We want the biaxial strain in the (111) plane at which SrS (rock salt) has a maximum zone-centre phonon frequency without LO shift of 178 cm⁻¹, give or take 1 cm⁻¹. I used PBEsol in Quantum ESPRESSO 7.5 to find it. At the moment the only settings I can compute are 0, +1.5, +3 and +4.5 %.

The first run, at 0 %, gives 185 cm⁻¹.

Since the first run already used a setting at the end of the range, there was nowhere to go but back. Its value had been too high. I moved to +1.5 %. That run gives 178 cm⁻¹.

That is within the tolerance, so the search stops here.